This section shows how to search a set of 12 films that contain cadmium for an ionisation energy of 5.494 eV, within 0.080 eV. The ionisation energy of each candidate is calculated in turn with r2SCAN in GPAW.

We start from earlier calculations, which provide the band gap of each candidate. The following table summarizes them.

```
candidate          crystal structure    film  band gap (eV)
CdSnAs2(110)                   I-42d   8.7 Å           0.88
Cd2SeS(11-20)                   R-3m   7.8 Å           0.53
Cd2HgTe2Se(11-20)               P3m1   9.0 Å           1.36
BaCdPF(100)                   P4/nmm  13.1 Å           1.40
CdPbSeS(10-10)                P6_3mc   7.1 Å           1.95
CdHgS2(11-20)                    R3m   4.1 Å           1.92
MgCdAsCl(11-20)                 P3m1   4.4 Å           1.68
CdSeO4(100)                   Pmn2_1  13.1 Å           2.81
ZnCdTe2(100)                  Pmn2_1   9.0 Å           2.27
BaCd2P2(11-20)                 P-3m1   8.9 Å           1.07
ZnCdSe2(11-20)                   R3m   4.1 Å           2.52
Cd3TeSeS(100)                   Imm2   8.7 Å           1.55
```

For films that contain cadmium, earlier results suggest a simple rule: where the band gap is larger, the ionisation energy is mostly higher as well. We let this rule guide the search.

1. A first calculation is made for ZnCdSe2(11-20). The result is 6.047 eV.
2. The result exceeds the target. Following the rule of thumb, we move to a smaller band gap and calculate ZnCdTe2(100), whose band gap is 2.27 eV. The result is 5.648 eV.
3. A straight line through the last two results places the target at a band gap of about 2.17 eV. Of the remaining candidates, CdPbSeS(10-10) comes nearest, with 1.95 eV, and it gives 5.519 eV.

Its value matches the target of 5.494 eV within the tolerance, so this crystal is the one we sought.